The question is at which share of Te replaced by S the lattice parameter b of TiTe2 (R3m) reaches 3.4936 Å, within 0.0200 Å. I answered it with r2SCAN+D3(BJ) calculations in the unnamed plane-wave code. Keep in mind that runs are only possible at 0, 33.3, 50, 83.3 and 100 %, so the answer has to be one of those settings.

Starting at 83.3 %, the result is 3.3883 Å.

That's too low, and from one run there's no telling which way to go, so the second run is at 100 %. It gives 3.3288 Å.

Drawing a straight line through the last two results puts the target at roughly 54 %. The closest available setting, 50 %, gives 3.4981 Å.

This one is inside the tolerance, which ends the search.